### The band gap of crystals of three elements: a search for a target value

The question is this. Which of 14 crystals of three elements has a band gap of 2.13 eV, within 0.20 eV? The band gap is calculated for one candidate at a time, with PW91 in GPAW. For every candidate, the mean atomic mass is already known. The table lists it.

| candidate | mean atomic mass (u) |
|---|---|
| NaBiS2 (R-3m) | 74 |
| HfSi2O6 (C222) | 37 |
| ScIn3O6 (R3) | 49 |
| TaPbSe2 (P-6m2) | 137 |
| ScAlO3 (R3c) | 24 |
| GaInN2 (P3m1) | 53 |
| PdPtSi (half-Heusler) | 110 |
| AlGaSe3 (Cm) | 67 |
| In3As2N (Imm2) | 85 |
| Ni2SeS (P3m1) | 57 |
| ZrSiO4 (F-43m) | 31 |
| LaLuO3 (P3m1) | 72 |
| KAlO2 (Fd-3m) | 25 |
| TiTaCo6 (P-6m2) | 73 |

Among crystals of three elements, a higher mean atomic mass mostly goes with a smaller band gap. We use this to guide the search.

The search starts with ZrSiO4, which gives 4.93 eV. This is too high. The next candidate should have a higher mean atomic mass. We take NaBiS2, with a mean atomic mass of 74 u. It gives 1.41 eV. Drawing a straight line through the last two points, we expect the target at a mean atomic mass of roughly 65 u. We take AlGaSe3 (67 u), the nearest remaining. The result is 0.55 eV. The result for AlGaSe3 moved away from the target, against the rule of thumb. The mean atomic mass is not all that counts. The search continues. Since the result is too low, HfSi2O6 is chosen next for its lower mean atomic mass of 37 u. Its calculated value is 4.98 eV. The last two results define a straight line. It reaches the target at a mean atomic mass of about 56 u. Among those left, Ni2SeS is closest, at 57 u, and gives 0.00 eV. A linear estimate from the last two results points to a mean atomic mass near 48 u. The closest candidate left is ScIn3O6, with 49 u. Its value is 2.08 eV. With 2.08 eV for ScIn3O6, the target is met. The search is finished after six runs.